The aim here is to find the biaxial strain in the (001) plane at which ZrTi2N3 (Immm) has a density of 5.979 g/cm³, give or take 0.006 g/cm³. Each run uses r2SCAN in VASP. The available settings are limited to -0.5, 0, +0.5 and +1 %.

At 0 %, the first result is 6.059 g/cm³. The current value is too high. It is known that stretching a crystal usually lowers its density, so +0.5 % is the sensible next setting. It gives 6.018 g/cm³. Using a straight line through the two latest runs, the estimate is about +0.98 %. The nearest setting available is +1 %. Result: 5.977 g/cm³. That falls within tolerance, which finishes the search in three runs.

All of the runs above appear in the following table, in order of execution.

| strain (%) | density (g/cm³) |
|---|---|
| 0 | 6.059 |
| 0.5 | 6.018 |
| 1 | 5.977 |